It is asked which of 11 crystals with the cubic perovskite structure has an effective electron mass of 0.41 mₑ, within 0.01 mₑ. The effective electron mass is calculated with PBEsol in SIESTA for one candidate at a time.

From earlier calculations, the band gap is known for each of the candidates. The table below gives these values.

```
candidate  band gap (eV)
RbPbBr3              1.5
TlPbBr3              1.4
LaAlO3               3.4
SrTiO3               1.8
SrZrO3               3.2
KPbBr3               1.5
CsPbI3               1.2
CsCaBr3              4.5
CaTlBr3              3.2
CsPbBr3              1.3
NaCaBr3              3.1
```

The selection makes use of the observation, from earlier results for crystals with the cubic perovskite structure, that a larger band gap is mostly accompanied by a larger effective electron mass.

The calculation is first performed for TlPbBr3, yielding an effective electron mass of 0.18 mₑ. Since the value falls short of the target, a candidate with a larger band gap is chosen, namely NaCaBr3 (3.1 eV). The calculation yields 0.41 mₑ. With this, the crystal that was sought has been found.